Calculations at the rev-vdW-DF2 level in VASP are used here to find, one by one, which of 16 crystals that contain aluminium has a band gap of 1.387 eV, within 0.100 eV. Before these calculations, all structures were relaxed with PBEsol.

Below, each candidate is listed with its known mean atomic mass.

```
candidate    structure  mean atomic mass (u)
Nb4AlTe8         F-43m                109.19
Sc2AlIn3N6          Cm                 45.45
AlNiCuIr          P4mm                 85.36
AlCo              R-3m                 42.96
AlInO3             R3c                 37.96
Al3CoRu2          Cmmm                 57.00
Mn4AlGa3          Pmmm                 56.99
Al3BN4          P6_3mc                 18.47
Al4AsP3             Cm                 34.47
GaAlN2            P3m1                 31.18
Al2Ga2Se3S3         Cm                 52.65
Al4Ni2W3          C222                 86.31
Al2GaN3         I4/mmm                 27.62
YAl2N3          Cmc2_1                 30.82
InAlN2             R3m                 42.45
Ti3Al4Ni2         C222                 40.99
```

For crystals that contain aluminium, earlier results indicate that band gap mostly falls where mean atomic mass is higher. The search uses this to pick candidates.

The search begins with Sc2AlIn3N6, which gives 1.266 eV. Since the result is too low, AlCo is chosen next for its lower mean atomic mass of 42.96 u, and it gives 0.000 eV. That is further from the target than before, so the mean atomic mass of AlCo did not predict it well. The search continues. Since the result is too low, Al3BN4 is chosen next for its lower mean atomic mass of 18.47 u, and it gives 3.511 eV. Joining the last two results by a straight line gives a mean atomic mass of about 33.29 u. Al4AsP3, with 34.47 u, is nearest among those left and yields 1.446 eV. That matches 1.387 eV closely enough, so the search stops after four runs.